Searching films that contain indium for a target density of states near the Fermi level

Among 13 films that contain indium, we look for one with a density of states near the Fermi level of 0.310 states/eV per atom, within 0.010 states/eV per atom. Each candidate is calculated in turn with PBE in GPAW.

Earlier calculations give the mean nearest-neighbour distance of each candidate:

| candidate | crystal structure | film | mean nearest-neighbour distance (Å) |
|---|---|---|---|
| In8CuAu(010) | C222 | 6.0 Å | 2.8096 |
| Li3In(100) | I4/mmm | 4.2 Å | 2.8403 |
| LiIn2(0001) | CdI2 type | 21.7 Å | 3.0275 |
| InHg(11-20) | R-3m | 11.1 Å | 3.0869 |
| InSb2(001) | – | 7 Å, Sb at the surface | 3.3298 |
| Mg7In2Au3(0001) | – | 13 Å, In at the surface | 2.7985 |
| InAg2(001) | – | 7 Å, Ag at the surface | 2.9042 |
| Li6AlGa2In(11-20) | – | 9 Å, Al at the surface | 2.7157 |
| InTl(11-20) | R-3m | 10.4 Å | 3.2636 |
| LiInAg2(110) | Heusler | 4.7 Å | 2.8308 |
| InAu(110) | P4/mmm | 5.3 Å | 2.9767 |
| Li6Ga2InCd(11-20) | – | 9 Å, Cd at the surface | 2.7292 |
| Li3GaIn(11-20) | – | 9 Å, In at the surface | 2.7332 |

The choice of candidate follows a pattern seen earlier for films that contain indium. Where the mean nearest-neighbour distance is larger, the density of states near the Fermi level is mostly higher as well. The first candidate is Li6AlGa2In(11-20), with a density of states near the Fermi level of 0.287 states/eV per atom. Since the value falls short of the target, Li3GaIn(11-20) follows, with a larger mean nearest-neighbour distance of 2.7332 Å. It yields 0.304 states/eV per atom. Its value matches the target of 0.310 states/eV per atom within the tolerance, so this is the crystal the search looked for.